The task is to find, among 9 films with (001) faces, a crystal with an electron affinity of 1.568 eV, within 0.100 eV. The electron affinity is computed for one candidate after another, using LDA in PySCF. The crystal structures were relaxed beforehand with PBEsol.

Earlier calculations give the band gap of each candidate. The table below lists these values.

| candidate | crystal structure | film | band gap (eV) |
|---|---|---|---|
| EuPb2S3(001) | – | 9 Å, Pb at the surface | 0.3 |
| KTlCl2(001) | – | 12 Å, Tl at the surface | 2.9 |
| LiCl(001) | rock salt | 15.4 Å | 5.9 |
| SnSe(001) | rock salt | 8.9 Å | 0.2 |
| PbTe(001) | rock salt | 9.7 Å | 0.8 |
| PbSe(001) | rock salt | 12.2 Å | 0.8 |
| CsCl(001) | rock salt | 6.9 Å | 4.5 |
| RuP4(001) | P-1 | 18.6 Å | 0.4 |
| KCl(001) | – | 12 Å, K at the surface | 4.9 |

Earlier results for films with (001) faces show a trend. Those with a larger band gap mostly have a smaller electron affinity. We use this to guide the choice.

1. The first candidate is KTlCl2(001). Its electron affinity comes out as 2.667 eV.
2. This is too high. So we choose a crystal with a larger band gap: KCl(001), with 4.9 eV. It gives 1.593 eV.

The tolerance is met. We have found the crystal after two runs.